Target: a mean nearest-neighbour distance of 2.209 Å for BaSnO3 (cubic perovskite), within 0.002 Å. Setting: biaxial strain in the (111) plane. Method: PET-MAD-S 1.6 in UPET 0.3.1. Runs can be done only at -3, -2, -1 and 0 %, and at no other settings.

First up is −1 %, giving 2.223 Å.

So far the result is too high, and stretching a crystal usually moves its atoms apart. That points to −2 %, and the run there gives 2.210 Å.

That is within tolerance of the target, so the search stops here after two runs.